We search 12 crystals that contain fluorine for a volume per atom of 24.85 Å³, allowing a tolerance of 0.30 Å³. Each candidate is treated individually with the unnamed code at the r2SCAN+rVV10 level.

The table below lists the previously known mean atomic mass of each candidate.

\begin{tabular}{lrr}
\hline
candidate & structure & mean atomic mass (u) \\
\hline
AgHgF3 & cubic perovskite & 73.09 \\
LiF & rock salt & 12.97 \\
PbF2 & fluorite & 81.73 \\
ZnBF5 & P4/mmm & 24.45 \\
K2NiF4 & I4/mmm & 30.41 \\
NaF & P6\_3/mmc & 20.99 \\
CdF2 & P6\_3mc & 50.14 \\
YCuF4 & I-4 & 38.07 \\
CuF2 & CdCl2 type & 33.85 \\
TiPtF6 & R-3m & 44.62 \\
Cs2TlF3 & P-6m2 & 87.87 \\
CdF2 & fluorite & 50.14 \\
\hline
\end{tabular}

Earlier results for crystals that contain fluorine show that those with a higher mean atomic mass mostly also have a larger volume per atom. This tendency guides the choice of candidates.

Calculation of the volume per atom of ZnBF5, the first candidate, gives 8.91 Å³. This result is too low, so a crystal with a higher mean atomic mass is chosen next: Cs2TlF3, with a mean atomic mass of 87.87 u. It gives 24.90 Å³. With this result, the desired crystal has been found after two runs in total.